We now seek, among 10 crystals that contain tantalum, a crystal with a bulk modulus of 252 GPa, allowing 6 GPa. The bulk modulus is obtained with PET-OMAD-S in UPET for one candidate after another.

For each candidate, the mean nearest-neighbour distance is already known from previous calculations, and the table below gathers them.

| candidate | mean nearest-neighbour distance (Å) |
|---|---|
| TaNbAl10 (R-3) | 2.7476 |
| Ta2NbW2C5 (C2/m) | 2.1682 |
| TaNb3C4 (P-6m2) | 2.1266 |
| TaV2 (cubic Laves) | 2.6352 |
| TaRu3 (Cu3Au type) | 2.7234 |
| TaNbW2 (F-43m) | 2.7782 |
| Zr2HfTa3N6 (P-62m) | 2.2041 |
| TaWGe (P3m1) | 2.6600 |
| TaW2 (Fmmm) | 2.7281 |
| TaMoN2 (P-6m2) | 2.1888 |

Among crystals that contain tantalum, a larger mean nearest-neighbour distance has mostly gone together with a lower bulk modulus in earlier results, and the search makes use of this. The search starts with TaRu3. Its bulk modulus is 290 GPa. Too high. Following the rule of thumb, we choose TaNbW2, whose mean nearest-neighbour distance of 2.7782 Å is larger, and find 226 GPa. A straight line through the last two results puts the target at a mean nearest-neighbour distance of about 2.7559 Å. Of the remaining candidates, TaNbAl10 comes nearest, at 2.7476 Å, and it gives 103 GPa. With TaNbAl10 the value moved the wrong way. The mean nearest-neighbour distance guides the search, but it does not decide everything, and we carry on. To bring the value up, we move to a smaller mean nearest-neighbour distance and take TaW2, at 2.7281 Å. The calculation gives 253 GPa. The result meets the target of 252 GPa within the tolerance, and this crystal is the one sought.